# Selecting among crystals of three elements by isotopically pure lattice thermal conductivity at 300 K

The aim here is to find which of 12 crystals of three elements has an isotopically pure lattice thermal conductivity at 300 K of 8.59 W/(m K) within 2.00 W/(m K), calculating the isotopically pure lattice thermal conductivity at 300 K with PET-MAD-S 1.6 in UPET for one candidate at a time. For each candidate, the Debye temperature is already known from previous calculations and is shown below.

```
candidate             elastic Debye temperature (K)
ZnSiN2 (R-3m)                                 721.1
KLaTe2 (R-3m)                                 180.0
Zn5Cd2Se7 (R3m)                               240.9
MgAl2Se4 (spinel)                             324.0
GaAlAs2 (P3m1)                                348.6
Al5As4P (Imm2)                                406.1
InAlSb2 (R3m)                                 222.2
Al4AsP3 (R3m)                                 489.4
LiZnP (half-Heusler)                          510.1
Sc2AlN3 (P-3m1)                               934.8
Al2HgS4 (I-4)                                 285.2
Zn5Cd2Te7 (R3m)                               201.2
```

The choice of candidates was guided by a trend seen earlier for crystals of three elements: where the Debye temperature is higher, the isotopically pure lattice thermal conductivity at 300 K is mostly higher as well.

1. The search begins with KLaTe2, which gives an isotopically pure lattice thermal conductivity at 300 K of 2.43 W/(m K).
2. Being too low, the result leads to Zn5Cd2Se7, a candidate with a higher Debye temperature of 240.9 K. Its calculation gives 6.24 W/(m K).
3. A linear estimate based on the last two results suggests a Debye temperature of about 278.5 K. The nearest remaining candidate is Al2HgS4, at 285.2 K, with a result of 2.70 W/(m K).
4. Contrary to the rule of thumb, Al2HgS4 takes the value further from the target, which shows that the Debye temperature does not decide everything, and the search continues. As the result falls short of the target, GaAlAs2, with a higher Debye temperature of 348.6 K, is calculated next and gives 32.13 W/(m K).
5. A linear estimate from the two latest results places the target near a Debye temperature of 297.9 K, so MgAl2Se4, whose Debye temperature of 324.0 K is the closest among those remaining, is next. It gives 7.53 W/(m K).

That matches 8.59 W/(m K) within the tolerance, so this crystal is the one being looked for.